**Finding the pressure at which GaAs (wurtzite) reached a chosen lattice parameter c**

The question was at which pressure GaAs (wurtzite) would have a lattice parameter c of 6.44 Å, to within 0.01 Å. Calculations with PBEsol+D3(BJ) in GPAW were used to answer it. Calculations could be done only for the settings 0, 1.5, 3, 4.5 and 6 GPa, and no values between or beyond these were available.

The first run, at 0 GPa, gave 6.55 Å. At this point the value was too high. From physics, pressure usually shortens the lattice parameters. Following this, 1.5 GPa was run next and gave 6.51 Å. A straight line through the last two runs reached the target at about 4.1 GPa. The nearest available setting was 4.5 GPa, which gave 6.44 Å. The result was within the tolerance, and the search ended here after three runs.